# Screening crystals of space group R-3m for a crystal with a given mean nearest-neighbour distance

We want to find, among 15 crystals of space group R-3m, one whose mean nearest-neighbour distance is 3.13 Å to within 0.03 Å. Each candidate is calculated in turn with PET-OMat-S in UPET. The following table gives the known mean atomic mass for every candidate.

```
candidate,mean atomic mass (u)
PtSn3Se8,99
KGdO2,57
LaCu2Si,74
Si3C2,22
Ta2Nb2WP5,89
VAgP2,55
CsKBr2,83
MnFe4Ni2,57
As,75
RbBiSe2,113
NiSnTe2,108
K2PbP3,63
NbW4,166
Co2NiCu,60
Ru6SiGe,88
```

Earlier results for crystals of space group R-3m show that those with a higher mean atomic mass mostly have a larger mean nearest-neighbour distance. This guides the choice of the next candidate.

A first calculation for Si3C2 yields a mean nearest-neighbour distance of 1.95 Å. The result is too low. Following the rule of thumb, we pick RbBiSe2, which has a higher mean atomic mass of 113 u, and obtain 3.12 Å. This is the crystal we wanted, and the search ended after two runs.